# Searching among crystals that contain sulfur for a target effective electron mass

Which of 8 crystals that contain sulfur has an effective electron mass of 0.41 mₑ, within 0.02 mₑ? To find out, the effective electron mass was calculated for one candidate after another with rVV10 in the unnamed plane-wave code.

Values of the band gap from earlier calculations are available for all the candidates and are listed in the table.

| candidate | structure | band gap (eV) |
|---|---|---|
| PH2C8SF3 | P-1 | 1.36 |
| GeSnBi4S8 | C2/m | 0.55 |
| Ga2Se2S3 | C2/m | 0.92 |
| GeSnBi2Sb2S8 | R3m | 0.56 |
| GeSnS2 | P4mm | 0.45 |
| Si2TeS3 | Cm | 1.48 |
| Ge4Sn2Pb2SeS7 | Cm | 0.97 |
| W3MoS8 | P-6m2 | 0.81 |

Previous results indicate that, for crystals that contain sulfur, those with a larger band gap tend to have a larger effective electron mass as well. I used this to select the candidates. First, Ga2Se2S3 was calculated, and the result is 0.20 mₑ. Since the result is too low, I moved to Ge4Sn2Pb2SeS7, whose band gap is larger at 0.97 eV, and this gives 0.34 mₑ. The result falls short of the target, so PH2C8SF3 was chosen for its larger band gap (1.36 eV). It gives 3.02 mₑ. The closest result obtained was 0.34 mₑ, for Ge4Sn2Pb2SeS7. According to the trend in the results and the guiding rule, a band gap between 0.97 eV and 1.36 eV would be needed, but no candidate left to try had a value in that range, and so the search was brought to an end at this point.